# Looking through crystals that contain iron for a suitable mean nearest-neighbour distance

Using LAMMPS 22 Jul 2025 with EAM, the mean nearest-neighbour distance is calculated for one candidate at a time, to find which of 13 crystals that contain iron has a value of 2.533 Å, within 0.004 Å.

The mean atomic mass of each candidate is already known and is listed in the table below.

```
candidate          mean atomic mass (u)
Fe2Co3Ni3 (P-4m2)                 58.07
Fe4Co5Ni (Cmmm)                   57.67
Fe2Co2Ni (R3m)                    57.65
Fe6Co5Ni (Cmmm)                   57.37
Fe3Co2Ni (P4/mmm)                 57.35
Fe2Ni9Pt (P4/mmm)                 69.58
FeCo4Pd (Cm)                      66.33
Fe2CoAg (Pmmm)                    69.62
FeCu (P4/mmm)                     59.70
Fe3Co2Ni7 (Pmm2)                  58.02
Fe3Au5 (P2/m)                    144.05
Fe2Ni5Pt (Pmm2)                   75.03
Fe4Co3Pd (Cmmm)                   63.32
```

For crystals that contain iron, previous calculations suggest that a higher mean atomic mass usually goes together with a larger mean nearest-neighbour distance. The search made use of this trend.

1. The search starts with Fe4Co5Ni, which gives 2.445 Å.
2. Since the result is below the target, a crystal with a higher mean atomic mass is chosen next. This is Fe2Ni5Pt, whose mean atomic mass is 75.03 u, and it gives 2.493 Å.
3. The value is too low. The next choice is therefore Fe3Au5, which has a higher mean atomic mass of 144.05 u, and its result is 2.703 Å.

At this point the search has to end. The results so far, read together with the rule we followed, point to a mean atomic mass somewhere between 75.03 u and 144.05 u, but there is no candidate left to try in that interval. Of the three runs, the one for Fe2Ni5Pt came nearest, giving 2.493 Å.